For WMoSe2S2 (P3m1), the minimum direct gap depends on the biaxial strain in the (0001) plane. The aim is a minimum direct gap of 1.372 eV, within 0.010 eV. We calculate it with PBE+D3(BJ) in VASP. Only the settings -0.75, 0, +0.75 and +1.5 % can be computed. Values between them are not available.

At 0 %, the starting point, the value is 1.447 eV.

The value is above the target. The direction to move is not yet known, so we try +0.75 %. The result is 1.367 eV.

The target of 1.372 eV is thus met. The search required two runs.